**A set formation energy sought among crystals of space group F-43m**

Of 10 crystals of space group F-43m, one was sought with a formation energy of -2.355 eV/atom, within 0.090 eV/atom. The formation energy was calculated candidate by candidate, using SevenNet-l3i5 in SevenNet. For each candidate the mean nearest-neighbour distance had been calculated before. The table gives these values.

```
candidate   mean nearest-neighbour distance (Å)
MgZnAgGe                                   2.88
Cu2AuPt                                    2.68
VFeNiGe                                    2.49
MgZnAgSn                                   2.98
MgZrAlRu                                   2.82
MgZnAgSi                                   2.80
Al4CdCuO8                                  1.95
HfCo4Mo                                    2.52
BaSrTiSnO6                                 2.17
AlMo4S8                                    2.33
```

Earlier results for crystals of space group F-43m showed that those with a larger mean nearest-neighbour distance mostly had a higher formation energy. This guided the choice of candidates. A first calculation on VFeNiGe gave a formation energy of -0.193 eV/atom. To bring the value down toward the target, a smaller mean nearest-neighbour distance was tried: Al4CdCuO8, at 1.95 Å, which gave -2.336 eV/atom. The value fell within the tolerance, so the search ended with this crystal.